Here there are 10 crystals of space group Cmcm, and the goal is the one whose mean nearest-neighbour distance comes to 2.7099 Å, within 0.0400 Å. Each candidate is calculated separately with r2SCAN, using VASP. The table below gives the mean atomic mass, which we already have for each candidate.

```
candidate	mean atomic mass (u)
GaMo	82.84
CsAg2Br3	98.06
CaAg	73.97
Al3SbAs2	58.76
Ge3Pb	106.27
NaMgPO3	21.04
SiGe3	61.49
CaTi2O5	26.98
LiAgPdH2	44.65
Ti2Pd3	83.00
```

For crystals of space group Cmcm, earlier results show that the mean atomic mass and the mean nearest-neighbour distance mostly rise together, with a higher mean atomic mass going along with a larger mean nearest-neighbour distance, and that guides the search. The first calculation is for NaMgPO3, and the result is 1.8583 Å. We're below the target, so we pick CsAg2Br3, whose mean atomic mass of 98.06 u is higher. That gives 2.8684 Å. A straight line through the last two results puts the target at a mean atomic mass of about 85.97 u. Among the candidates left, Ti2Pd3 comes nearest with 83.00 u, and it gives 2.6291 Å. We were aiming for 2.7099 Å, and combining everything computed so far with the rule we searched by, the wanted crystal should have a mean atomic mass between 83.00 u and 98.06 u. The trouble is that no untried candidate lies in that range. Across three runs, the closest value was 2.6291 Å, for Ti2Pd3.